**Looking for the right electron affinity among films with (001) faces that contain oxygen**

Among 13 films with (001) faces that contain oxygen, we calculate the electron affinity of one candidate at a time with PBEsol in VASP 6.6.1, looking for one within 0.20 eV of 5.67 eV. From previous calculations, the candidates have these values of band gap:

| candidate | crystal structure | film | band gap (eV) |
|---|---|---|---|
| MgZr2O5(001) | Cmcm | 5.2 Å | 3.5 |
| SiO2(001) | rutile | 12.1 Å | 2.5 |
| Ge3Sn3S4O8(001) | – | 8 Å, S at the surface | 0.5 |
| MgGeO2(001) | Pnma | 15.1 Å | 1.5 |
| Ta2CoO6(001) | P4_2/mnm | 4.5 Å | 0.4 |
| Sc2SnO5(001) | Cmcm | 5.2 Å | 2.9 |
| BaO2(001) | I4/mmm | 13.7 Å | 2.1 |
| HfSnO4(001) | P2_1/c | 8.0 Å | 2.3 |
| BaLa2ZrO6(001) | P2_1/c | 12.0 Å | 2.7 |
| WPbO4(001) | I4_1/a | 6.0 Å | 2.6 |
| MgSn2O5(001) | Cmcm | 15.3 Å | 1.0 |
| ScAlO3(001) | Pnma | 9.8 Å | 3.6 |
| KAgSiO3(001) | C2/c | 5.0 Å | 2.6 |

Among films with (001) faces that contain oxygen, a larger band gap has mostly gone together with a smaller electron affinity in earlier results. That helps decide which candidate to try. We start with WPbO4(001), which comes out at 3.48 eV. That is too low, so the next pick has a smaller band gap: MgGeO2(001), at 1.5 eV. It gives 3.80 eV. The value lies below the target. A crystal with a smaller band gap should help, so Ta2CoO6(001) (0.4 eV) is next, giving 7.64 eV. On a straight line through the last two results, the target falls at a band gap of about 1.0 eV. So we try MgSn2O5(001), the closest one left at 1.0 eV, and get 5.52 eV. With this result, the search is over: this is the crystal we wanted, found after four runs.